The task is to find out at which biaxial strain in the (001) plane the band gap of SiGeSn2O8 (P2/m) equals 1.446 eV, within 0.020 eV, using calculations with PBE+D3(BJ) in CP2K 2026.2. Before these calculations, the crystal structures had been relaxed with a different method, PBEsol. Only the settings -3, -2, -1 and 0 % can be used for the runs, so we have to pick from this list.

We start at −3 % and get 1.949 eV. Here is what we know so far: the first run used the end of the range, and its value is too high. The remaining settings all lie on one side of it. Trying −2 % next, we get 1.753 eV. The linear estimate from the last two runs is about −0.4 %. The closest setting we can use is 0 %, which gives 1.457 eV. That is close enough to the target of 1.446 eV, so the search stops here after three runs.